**Which strain along [0001] under uniaxial stress gives NbMoN2 (P-6m2) the transverse strain we want?**

I want the transverse strain of NbMoN2 (P-6m2) to come to 0.239 %, within 0.050 %, and I search for the strain along [0001] under uniaxial stress that achieves this with PET-OMat-S calculations in UPET 0.3.1. You can choose among -1.6, -0.8, +0.8 and +1.6 %, since these are the settings at which runs can be done.

The first calculation is at +0.8 %. It gives -0.239 %.

With the value too low, I look at what we know: a crystal that is stretched in one direction usually shrinks across it. This points me to -1.6 %, and that run gives 0.486 %.

According to a linear estimate from the last two runs, about -0.78 % should hit the target. The nearest available choice is -0.8 %. It yields 0.247 %.

This is close enough. The answer is -0.8 %, with 0.247 %.